We look for the biaxial strain in the (0001) plane that brings the volume per atom of Bi2S3 (R-3m) to 25.75 Å³, allowing a tolerance of 0.03 Å³. The calculations use rev-vdW-DF2 in VASP. Calculations are available only at -1.5, -0.75, 0, +0.75 and +1.5 %, so the answer has to be one of these settings.

The search opens with a run at 0 %, which gives 26.07 Å³.

The value so far is too high. Since stretching a crystal usually gives it more volume, the next setting to try is -1.5 %, which gives 25.73 Å³. The result is therefore acceptable and no further runs are needed.